## Finding a crystal with a target volume per atom among crystals that contain indium

Among 10 crystals that contain indium, I look for a volume per atom of 21.954 Å³ within 0.400 Å³. Each candidate is calculated in turn with LDA in the unnamed plane-wave code. For guidance, the table below gives the known mean atomic mass of each candidate.

```
candidate,structure,mean atomic mass (u)
ScAlGaInO6,Cm,35
AlGa2InAsP3,Cm,56
In4Te3,R-3m,120
In4AsP3,P-43m,78
In2AsP,P3m1,84
AlGa2InAs4,P-42m,73
In16Se5S7,Pm,88
InBiSeO2,I4mm,87
Al2InP3,P3m1,44
In3Ni,P6_3/mmc,101
```

For crystals that contain indium, earlier results indicate that the volume per atom is mostly larger where the mean atomic mass is higher. This guides my choice. For the first candidate, In4Te3, the calculation gives 28.530 Å³. With the result above the target, I move to InBiSeO2, whose mean atomic mass of 87 u is lower. The calculation gives 16.781 Å³. Drawing a straight line through the two most recent results, I place the target at a mean atomic mass of about 102 u. Among those left, In3Ni (101 u) lies nearest and gives 22.096 Å³. In3Ni meets the target with 22.096 Å³, reached after three runs.